In this example, the question is which of 11 sheets that contain tungsten has a work function of 5.750 eV, within 0.060 eV. We calculate the work function for one candidate at a time, using PBEsol in CP2K.

The table below collects the mean nearest-neighbour distance for all candidates, known from earlier calculations.

```
candidate  mean nearest-neighbour distance (Å)
NbWSe4                                    2.55
ReWSe4                                    2.52
TaWTe4                                    2.75
WMoS4                                     2.39
NbWS4                                     2.42
ReWTe4                                    2.71
NbWTe4                                    2.79
WSnSe4                                    2.58
WMo3Te8                                   2.75
WSe2                                      2.54
TaWMoS6                                   2.41
```

Among sheets that contain tungsten, those with a larger mean nearest-neighbour distance have mostly shown a smaller work function in earlier results. That rule guides the choice here.

Starting with TaWTe4, the calculation yields 4.855 eV.

This is too low, so a crystal with a smaller mean nearest-neighbour distance is taken next: WSe2, with 2.54 Å. It gives 4.900 eV.

Because the result is too low, we choose TaWMoS6, whose mean nearest-neighbour distance of 2.41 Å is smaller. Its result is 5.746 eV.

This crystal matches the target, which ends the search after three runs.